Let's search 13 crystals of space group Amm2 that contain tellurium for one whose band gap comes to 0.502 eV, within 0.070 eV, calculating one candidate at a time with PBEsol in Quantum ESPRESSO 7.5.

The table gives the mean atomic mass for all the candidates, known beforehand.

```
candidate       mean atomic mass (u)
CdHgTeSe                      129.89
ZnHg3Te4                      147.19
Mg4Te2SeS                      57.93
Li4TeSeO8                      25.88
CdSn2Pb3Te3Se3                132.60
Zn3HgTe4                      113.39
MgZn3Te4                       91.36
Zn2Cd2TeSeS2                   78.28
ZnHg2PbTe4                    148.02
CsK3Ti2Ag4Te8                  99.90
Hg4Te2SeS                     146.07
ZnCd3TeSe2S                    90.03
Cd2Pb2TeSeS2                  113.74
```

Because earlier results for crystals of space group Amm2 that contain tellurium show a higher mean atomic mass mostly paired with a smaller band gap, the mean atomic mass guides which candidate to try.

Our first calculation is for Hg4Te2SeS, which comes to 0.000 eV. The result lies below the target. The next candidate therefore has a lower mean atomic mass, namely CdHgTeSe at 129.89 u, and gives 0.000 eV. Below the target. Next is CsK3Ti2Ag4Te8, whose mean atomic mass is lower at 99.90 u, giving 0.816 eV. From a straight line through the last two results, we'd want a mean atomic mass around 111.44 u. That points to Zn3HgTe4 (113.39 u), with a result of 0.498 eV. That matches 0.502 eV, so the search ends here after four runs.